Which strain along [001] under uniaxial stress gives ZrNb2Pb3O9 (P4mm) a volume per atom of 13.69 Å³? A deviation of up to 0.01 Å³ is accepted. The volume per atom is calculated with PBEsol in the unnamed plane-wave code. The available settings are -0.8, 0, +0.8 and +1.6 %. No others can be computed.

The first setting tried is 0 %. It yields 13.64 Å³.

The result is too low, and stretching a crystal usually gives it more volume. So +0.8 % is the next setting. It yields 13.69 Å³. This meets the target, 13.69 Å³, within the tolerance. The search took two runs.